A target Fermi velocity among crystals with the bcc structure

The target is a Fermi velocity of 5.458 ×10⁵ m/s, with a tolerance of 0.400 ×10⁵ m/s. There are 12 crystals with the bcc structure to choose from. Each Fermi velocity comes from a PBE calculation in the unnamed code.

For reference, the table gives the volume per atom of all candidates. The numbers are from earlier calculations.

```
candidate,volume per atom (Å³)
Fe,11.36
Cr,11.55
Ag,18.02
In,27.74
Ni,10.99
Sb,27.16
Ir,15.08
Ti,17.26
Co,11.08
Bi,31.54
Au,17.99
Cu,12.00
```

Among crystals with the bcc structure, a larger volume per atom usually goes with a higher Fermi velocity. The search uses this to pick the next candidate.

1. The first crystal tried is Ag, with a Fermi velocity of 13.672 ×10⁵ m/s.
2. This lies above the target. Next is Ni, whose volume per atom is smaller, at 10.99 Å³. Its result is 2.661 ×10⁵ m/s.
3. A straight line through the last two results puts the target at a volume per atom of about 12.78 Å³. Of the crystals left, Cu comes nearest, with 12.00 Å³. It gives 10.672 ×10⁵ m/s.
4. The last result is too high. A smaller volume per atom should help, so Co (11.08 Å³) is calculated. It gives 3.286 ×10⁵ m/s.
5. The result is below the target. The next candidate should have a larger volume per atom. That is Cr, at 11.55 Å³, which gives 5.234 ×10⁵ m/s.

The result is within the tolerance of the target. This crystal is the answer, found after five runs.